# Films that contain oxygen: looking for a suitable electron affinity

The question was which of 9 films that contain oxygen has an electron affinity of 2.090 eV, to within 0.100 eV. I calculated the electron affinity for one candidate at a time with PBEsol in ABINIT 10.8.3. The table below gives the band gap for each candidate, taken from earlier calculations.

| candidate | crystal structure | film | band gap (eV) |
|---|---|---|---|
| Si2SeO3(0001) | – | 7 Å, Se at the surface | 2.3 |
| LuVO4(110) | I4_1/amd | 7.4 Å | 2.6 |
| Zn5Se3O2(110) | – | 10 Å, O at the surface | 0.4 |
| Y2O3(0001) | P-3m1 | 17.3 Å | 4.3 |
| InGaZnO4(11-20) | R3m | 6.6 Å | 1.6 |
| Al3GaO6(0001) | – | 9 Å, Ga at the surface | 3.9 |
| SiO2(0001) | P3_221 | 16.3 Å | 3.8 |
| Ti3S2O4(001) | – | 7 Å, S at the surface | 1.1 |
| ScGaO3(100) | C2/m | 6.3 Å | 3.7 |

For films that contain oxygen, previous results suggest that where the band gap is larger, the electron affinity is mostly smaller. I let that guide the search.

Al3GaO6(0001) was calculated first and gave an electron affinity of 2.465 eV.

That is too high, so the next candidate had a larger band gap: Y2O3(0001), at 4.3 eV. It gave 2.108 eV.

So this is the crystal in question, and the search ended after two runs.